### Screening of crystals of three elements for a given transverse speed of sound

Target: transverse speed of sound of 1.97 km/s (tolerance 0.04 km/s). Candidates: 12 crystals of three elements. Method: EAM, LAMMPS 22 Jul 2025, one candidate per run.

Earlier calculations give the following volume per atom for each candidate.

| candidate | volume per atom (Å³) |
|---|---|
| FeCoNi (Pmc2_1) | 11.191 |
| Fe2CoNi (P4/mmm) | 11.452 |
| FeNi2Pd (I4/mmm) | 12.221 |
| Fe6CoNi (P4/mmm) | 11.598 |
| Cu2AgPt (P2) | 13.644 |
| AlNiCu3 (R3m) | 12.576 |
| Cu3AgPt2 (Pm) | 13.524 |
| FeCoNi2 (R-3m) | 11.116 |
| FeAuPt2 (P4/mmm) | 14.373 |
| FeCoPd2 (Cmmm) | 13.229 |
| Fe3Co4Pd (Pm) | 11.700 |
| AgAu2Pt3 (C2) | 15.620 |

Trend used for selection, valid for crystals of three elements: a larger volume per atom usually goes with a lower transverse speed of sound, according to earlier results.

The first candidate is Fe2CoNi. Its transverse speed of sound is 2.34 km/s.

Above target. A candidate with a larger volume per atom is taken: AlNiCu3, volume per atom = 12.576 Å³, giving 2.00 km/s.

The crystal sought has been found, after two runs.